## Identifying a crystal with a given density among crystals of space group P3m1

We sought to identify which of 13 crystals of space group P3m1 has a density of 5.261 g/cm³, to within 0.100 g/cm³, by calculating the density of one candidate at a time with r2SCAN+D3(BJ) in VASP 6.6.1.

Below, the candidates are listed together with their previously known mean atomic mass.

```
candidate   mean atomic mass (u)
HfTeSe                       128
Zr2SeS3                       60
MgSnN2                        43
GaB5P3N3                      22
Si2GeC3                       27
PtSnSe2S2                     89
Hg2GeSnO5                     75
GeTeSe                        93
Ga2SbAsN2                     61
ZrSnSe3S                      80
ZrSnSe2S2                     72
Ge2PbC3                       65
ReMoTeSeS2                    92
```

In previous work on crystals of space group P3m1, crystals with a higher mean atomic mass were found for the most part to have a higher density. This observation informed the order in which candidates were examined.

The first candidate, Si2GeC3, gave a density of 4.222 g/cm³.

With the result below the target, the search moved to Zr2SeS3, whose mean atomic mass is higher at 60 u, and obtained 4.245 g/cm³.

The result lies below the target. The next candidate, ZrSnSe3S, has a higher mean atomic mass (80 u) and gave 5.256 g/cm³.

As the value lies within the tolerance, this is the crystal sought, found after three runs.